### The maximum zone-centre phonon frequency without LO shift of BaAl4 (I4/mmm) as a function of the biaxial strain in the (001) plane

The question is at which biaxial strain in the (001) plane the maximum zone-centre phonon frequency without LO shift of BaAl4 (I4/mmm) reaches 305.01 cm⁻¹, to within 1.00 cm⁻¹. Calculations with CP2K at the PBE+D3 level are used to answer it. Calculations are, however, available only at 0, +1.5, +3 and +4.5 %, so the answer must be drawn from these settings alone.

Starting at 0 %, one obtains 330.44 cm⁻¹. +3 % is taken next, because the first run, made at the outermost setting, returned a value that was too high and so left only one direction open. The value at +3 % is 310.39 cm⁻¹.

Taking the last two results to lie on a straight line gives an estimate of about +3.8 %, and the run is made at the nearest available setting, +4.5 %. It gives 304.67 cm⁻¹. With the target met to within the tolerance, nothing further is required.